Screening crystals of three elements for a chosen band gap

Among 10 crystals of three elements, one with a band gap of 4.54 eV is sought. The tolerance is 0.10 eV. Candidates are calculated one after another with HSE06 in VASP. Before these calculations, all structures were relaxed with r2SCAN. The following table gives the mean atomic mass of each candidate, known beforehand.

```
candidate         mean atomic mass (u)
Rb2PbCl6 (Fm-3m)                    66
AlGa4Sb5 (I-4m2)                    91
In2AsN (P3m1)                       80
TaVO5 (P2_1/m)                      45
Zn3CdO4 (Pmm2)                      47
Be2PbS3 (P-3m1)                     54
Pb4TeSe3 (Cmmm)                    149
Ga6As5N (P31m)                      67
ZrTiO4 (P4/nbm)                     34
CdPb2Te3 (P-3m1)                   152
```

Within crystals of three elements, the band gap is mostly smaller where the mean atomic mass is higher. This rule from earlier results directs the search.

The search starts with AlGa4Sb5. The result is 0.94 eV. The result is too low. So the search turns to a lower mean atomic mass. The choice is ZrTiO4, at 34 u. Its result is 4.58 eV. This is within the tolerance. This crystal is the one sought.